The volume per atom of Si (diamond) should come to 20.472 Å³, within 0.030 Å³. I searched for the strain along [111] under uniaxial stress that does this, using SCC-DFTB in DFTB+. We can only run it at -2, -1, 0, +1 and +2 %.

I started at 0 %. That gave 20.340 Å³. We are too low at this point. It is known that stretching a crystal usually gives it more volume. That points to +2 %, which gives 20.595 Å³. Drawing a straight line through the last two points gives about +1.0 %. The closest I could run was +1 %, which gave 20.467 Å³. This lies within the tolerance of the target. The search took three runs.